My goal was to find, among 10 crystals with the Heusler structure, one whose shear modulus comes to 31.8 GPa within 1.0 GPa. I ran PET-OMAD-S calculations in UPET 0.3.1 for one candidate at a time.

Here is the mean nearest-neighbour distance for each candidate, taken from earlier calculations:

| candidate | mean nearest-neighbour distance (Å) |
|---|---|
| Mg2ZnAg | 2.828 |
| AlRu2W | 2.627 |
| YScCu2 | 2.878 |
| HfInCu2 | 2.736 |
| TiInCu2 | 2.669 |
| LuInPd2 | 2.867 |
| Li2AgSn | 2.773 |
| MgNi2Sn | 2.638 |
| LiPd2Si | 2.540 |
| Al2NiMo | 2.586 |

The choice was guided by earlier results on crystals with the Heusler structure: those with a larger mean nearest-neighbour distance mostly have a lower shear modulus. The first crystal I calculated was HfInCu2, which gave 48.4 GPa. Too high. Next I took YScCu2, whose mean nearest-neighbour distance is larger (2.878 Å), and got 29.4 GPa. Joining the last two results with a straight line, I expected the target at a mean nearest-neighbour distance of roughly 2.860 Å. So I took LuInPd2 (2.867 Å) and got 31.5 GPa. So this is the crystal I was looking for, and I stopped after three runs.